Maximum zone-centre phonon frequency without LO shift across crystals of space group I-4: a search for a target value

Which of 11 crystals of space group I-4 has a maximum zone-centre phonon frequency without LO shift of 669 cm⁻¹, within 9 cm⁻¹? We calculate the maximum zone-centre phonon frequency without LO shift candidate by candidate with PET-OMAD-S in UPET 0.3.1.

Earlier calculations give the volume per atom for every candidate, as the following table shows.

| candidate | volume per atom (Å³) |
|---|---|
| Ga2HgTe4 | 31.240 |
| Ga2HgS4 | 22.235 |
| CaMgW2S8 | 22.058 |
| ScAl2InN4 | 12.469 |
| Zn2SiSnBi4 | 31.994 |
| Ga2HgSe4 | 25.294 |
| AgAuHgSiS4 | 21.572 |
| Ga2CdS4 | 22.199 |
| Mg2GeSnP4 | 23.361 |
| MgAu2SnS4 | 22.990 |
| Ca2TiGeAs4 | 24.619 |

Among crystals of space group I-4, a larger volume per atom has mostly gone together with a lower maximum zone-centre phonon frequency without LO shift in earlier results, and the search makes use of this. The search opens with Mg2GeSnP4. Its maximum zone-centre phonon frequency without LO shift is 370 cm⁻¹. The result lies below the target. We move to a smaller volume per atom and choose AgAuHgSiS4 (21.572 Å³), which yields 482 cm⁻¹. Since the result is too low, we go to a smaller volume per atom: ScAl2InN4, at 12.469 Å³, gives 665 cm⁻¹. The value meets the target of 669 cm⁻¹ within the tolerance, so this crystal is the one we want.